Using SevenNet-0 in SevenNet, we looked for the share of Pt replaced by Ni at which the mean nearest-neighbour distance of TiPtGe (half-Heusler) equals 2.46 Å to within 0.01 Å. The settings open to us are 0, 25, 50, 75 and 100 %, and no runs are possible in between.

A first run at 25 % comes out at 2.51 Å.

That is above the target. To see which way the value moves, we also ran at 0 % and obtained 2.59 Å.

A linear estimate based on the last two runs suggests about 41 %, so the next run is at 50 %, which comes out at 2.49 Å.

Fitting a straight line through the two most recent results gives about 65 %, and the nearest setting, 75 %, yields 2.48 Å.

The last step went the right way but not far enough, so the next run goes further, to 100 %. It gives 2.46 Å.

This lies within the tolerance of the target, so the search ends here, after five runs.